The aim of this search is to find the biaxial strain in the (001) plane at which the minimum direct gap of La2LuYO6 (P2_1/c) reaches 4.48 eV, within 0.01 eV. The question is answered with PBE calculations in Quantum ESPRESSO. Runs can be carried out only at 0, +1, +2 and +3 %, so the answer has to be found among these settings.

At +1 %, the first run gives a value of 4.38 eV. This is too low, and a single run does not show which way the setting should move, so a second run is made at +3 %. It gives 4.22 eV. A straight line through the last two results reaches the target at about −0.3 %. The nearest available setting is 0 %, which gives 4.48 eV. This result lies close enough to the target, so no further runs are needed.